Target: a density of 4.44 g/cm³ for Mg2Ge (antifluorite), within 0.20 g/cm³. Setting varied: share of Mg replaced by Cd. Method: PET-OMat-S in UPET. Only the settings 0, 25, 50, 75 and 100 % can be used here, so any value in between has to be judged from these runs.

A first calculation at 100 % returns 6.82 g/cm³. Starting from an extreme setting, the first result was too high. Settings on that side are exhausted by definition, so we move inward to 50 %. The result there is 5.09 g/cm³. A straight line through the last two runs reaches the target at about 31 %. The nearest available setting is 25 %, which gives 4.06 g/cm³. This search finds no acceptable setting. The results for the adjacent settings 25 % and 50 % lie on either side of 4.44 g/cm³, and both fall outside the tolerance. 25 % is closer, with 4.06 g/cm³. By linear interpolation, the target corresponds to roughly 34 %.